The search covers 14 crystals that contain indium. Target: a maximum zone-centre phonon frequency without LO shift of 568.68 cm⁻¹, within 20.00 cm⁻¹. Each candidate is calculated in turn, with PET-MAD-S 1.6 in UPET.

Known values of the volume per atom, from earlier calculations, are as follows:

```
candidate             volume per atom (Å³)
Zn2InAgSe4 (Pm)                      25.33
Al2In2SbAs5 (R3m)                    27.15
GaInTe2H2 (Pmm2)                     19.57
InTlAu2S4 (P222_1)                   25.45
GaIn3Sb3As (Amm2)                    31.73
Cs2InAgBr6 (Fm-3m)                   33.74
La2InAgSb4 (P-4m2)                   28.11
In6AsN5 (Cm)                         17.30
YInN2 (P4/nmm)                       13.69
GaIn2BiSb2 (Cm)                      33.93
InAuPdSn (P3m1)                      21.22
InBAsP (P-4m2)                       18.93
YAlIn2N4 (I-4m2)                     12.19
Y3ScGa4In4N12 (P3m1)                 11.86
```

The choice is guided by earlier results for crystals that contain indium. There, a larger volume per atom usually means a lower maximum zone-centre phonon frequency without LO shift.

GaIn3Sb3As is calculated first. It gives 205.87 cm⁻¹.

The result falls short of the target. So the search moves to a smaller volume per atom, picking Zn2InAgSe4 (25.33 Å³). The result is 237.03 cm⁻¹.

The result is too low. Next is In6AsN5, with a smaller volume per atom (17.30 Å³). It gives 578.39 cm⁻¹.

This crystal meets the target of 568.68 cm⁻¹. The search stops.